One at a time, 11 crystals of two elements are examined with N12 in VASP to find a crystal whose minimum direct gap comes to 0.69 eV, within 0.10 eV.

Each candidate's mean nearest-neighbour distance is known from earlier work of this kind and is shown in the following table.

```
candidate           mean nearest-neighbour distance (Å)
Li2O (rutile)                                     1.882
SrO (zinc blende)                                 2.401
K2O (rutile)                                      2.634
Ga3Os (P4_2/mnm)                                  2.441
Na2O (rutile)                                     2.275
BaS2 (Immm)                                       2.441
GeN2 (Pa-3)                                       1.623
GaAs (zinc blende)                                2.446
Ga3Fe (P4_2/mnm)                                  2.345
CaS2 (Immm)                                       2.344
GaN (rock salt)                                   2.097
```

Among crystals of two elements, previous calculations indicate that a larger mean nearest-neighbour distance usually goes with a smaller minimum direct gap. This trend informs which candidate to examine next.

The search starts with Na2O, which gives 1.09 eV. Since the value is too high, the next candidate should have a larger mean nearest-neighbour distance. Ga3Fe, with 2.345 Å, gives 0.64 eV. With this value close to 0.69 eV, the search has found its crystal after two runs.